**Determination of the pressure at which TiO2 (C2/m) attains a target volume per atom**

Calculations with Buckingham in LAMMPS 22 Jul 2025 were used to find the pressure that brings the volume per atom of TiO2 (C2/m) to 11.81 Å³ within 0.02 Å³. Calculations are available only at 0, 2, 4 and 6 GPa.

The search starts at 0 GPa, with a result of 11.94 Å³.
Because pressure lowers the volume per atom and the present value is too high, setting 2 GPa was taken next. It gave 11.81 Å³.
This meets the target within the tolerance, so the search terminates.